The aim is to find the biaxial strain in the (001) plane at which the minimum direct gap of AlInCdO4 (Imma) reaches 2.57 eV, within 0.01 eV. Calculations with HSE06@PBE in GPAW 26.7.0 are used to answer this. For the relaxation of the structures, which was done first, PBE was used. Calculations are available only at 0, +1.5, +3 and +4.5 %, so the question can be answered only for these settings.

At 0 %, the initial calculation yields 2.86 eV.

Because the opening run at the extreme end of the range already produced a value above the target, the search could move in one direction only. At +1.5 % the result was 2.75 eV.

Drawing a straight line through the two most recent results puts the target near +4.0 %. The closest setting that can be used, +4.5 %, yields 2.57 eV.

Since the target of 2.57 eV is met within the tolerance, the search stops here.